Which of 10 crystals of the CdI2 type has a lattice parameter c of 6.109 Å, to within 0.030 Å? To answer this, candidates are calculated one after another with MACE-MPA-0+D3(BJ), using MACE 0.3.16.

For all candidates the mean atomic mass is available in advance. The values are as follows.

| candidate | mean atomic mass (u) |
|---|---|
| ZrSe2 | 83.1 |
| SiS2 | 30.7 |
| MgI2 | 92.7 |
| MgCl2 | 31.7 |
| HfS2 | 80.9 |
| PtS2 | 86.4 |
| ZrS2 | 51.8 |
| SiSe2 | 62.0 |
| SnSe2 | 92.2 |
| BaI2 | 130.4 |

For crystals of the CdI2 type, a higher mean atomic mass has mostly been accompanied by a larger lattice parameter c in earlier results. This relation is used to direct the search.

The search started from PtS2, for which the calculated lattice parameter c is 5.021 Å. Because the result is too low, a candidate with a higher mean atomic mass followed, namely BaI2 with 130.4 u. The calculated value is 6.591 Å. Since the value exceeds the target, the next candidate was chosen with a lower mean atomic mass. This is MgI2, at 92.7 u, and the result was 6.849 Å. The outcome for MgI2 departs from the rule of thumb, as it moved away from the target. This shows that mean atomic mass alone does not decide the matter. The search goes on. As the value is too high, the search moved to a lower mean atomic mass, taking SnSe2 (92.2 u). The outcome was 6.135 Å. This identifies the crystal sought, and no further candidates need to be examined.